Target: a band gap of 2.4 eV, within 0.2 eV, among 9 crystals of three elements. Each candidate is calculated in turn with PBE0@PBE in GPAW 26.7.0. Prior to these calculations, all structures had been relaxed with r2SCAN. The mean atomic mass of each candidate is already known and is listed below.

```
candidate,structure,mean atomic mass (u)
K4ZnP2,R-3m,40.53
MgCd5S6,Cm,64.89
CsBaI3,Pnma,130.19
Pb2TeS,Cm,143.51
Si2GeO6,C2,24.98
Na3YCl6,Fm-3m,37.06
K6Si2O7,P2_1/c,26.85
AlGa4As5,Imm2,68.05
Rb2TeI6,Fm-3m,117.77
```

Among crystals of three elements, a higher mean atomic mass has mostly gone with a smaller band gap in earlier results. The choice is guided by this.

For Na3YCl6, taken first, the band gap is 5.9 eV.

Too high. Next comes Rb2TeI6, whose mean atomic mass is higher (117.77 u). Result: 2.5 eV.

This crystal is the one sought, and the search ends.